Here the goal is a minimum direct gap of 1.649 eV, to within 0.100 eV, and the candidates are 13 crystals that contain sulfur. Using PBEsol+D3(BJ) in GPAW 26.7.0, we calculate them one at a time. The structures themselves were not relaxed in these calculations. That step had been done earlier with PBEsol.

To guide the search, the mean atomic mass of each candidate is listed below:

| candidate | mean atomic mass (u) |
|---|---|
| AlGa2InS6 (R3) | 47.36 |
| CsS3F (R3m) | 49.62 |
| Zn4HgSe2S3 (Cm) | 71.62 |
| MgS (rock salt) | 28.18 |
| Zn3CdSeS3 (R3m) | 60.46 |
| LiInS2 (P3m1) | 46.47 |
| Zn10TeSe8S (Cm) | 72.26 |
| AlGaIn2S6 (R3) | 51.87 |
| BeSnSeS (P3m1) | 59.69 |
| GeS2 (I-42d) | 45.58 |
| Zn8Se3S5 (P3m1) | 57.52 |
| LiHS (Pmc2_1) | 13.34 |
| Cd4SeS3 (P-43m) | 78.10 |

The choice is guided by a pattern seen earlier in crystals that contain sulfur. Those whose mean atomic mass is higher mostly have a smaller minimum direct gap.

1. Our first calculation, for Zn8Se3S5, gives 1.376 eV.
2. That falls short of the target, which points to a lower mean atomic mass. The choice is CsS3F, with a mean atomic mass of 49.62 u, and it comes out at 1.707 eV.

With this result, the search is over: this is the crystal we wanted, found after two runs.